## Worked example: which thickness of a film with (110) faces yields the wanted density of states near the Fermi level for WSi2 (I4/mmm)

Problem: at which thickness of a film with (110) faces does the density of states near the Fermi level of WSi2 (I4/mmm) reach 0.503 states/eV per atom, within 0.003 states/eV per atom? We answer this with calculations using PBE in Quantum ESPRESSO 7.5. Only the settings 4.6, 6.9, 9.1 and 11.4 Å are available for the calculations.

The first run is at 6.9 Å. It gives 0.719 states/eV per atom. This is too high. One run alone does not tell us which way to go, so we try 11.4 Å. It gives 0.497 states/eV per atom. The target lies between the results at 6.9 Å and 11.4 Å. So we try 9.1 Å, which lies between them. It gives 0.504 states/eV per atom. The result agrees with the target 0.503 states/eV per atom within the tolerance. We stop after three runs.